To determine the pressure at which AlCo (CsCl type) attains a product of resistivity and mean free path of 16.987 ×10⁻¹⁶ Ω m², within 0.030 ×10⁻¹⁶ Ω m², a series of WC calculations was carried out in FLEUR. Before the calculations, the structures were relaxed with PBEsol. Only the settings 0, 5, 10 and 15 GPa can be examined, as the runs are restricted to these values.

The first calculation, at 15 GPa, gives 16.506 ×10⁻¹⁶ Ω m². With the first run placed at one end of the range of settings and its result too low, the remaining candidates all lay on one side, and the following run, at 5 GPa, gave 17.001 ×10⁻¹⁶ Ω m². This is close enough to the target of 16.987 ×10⁻¹⁶ Ω m², and the search ended after two runs.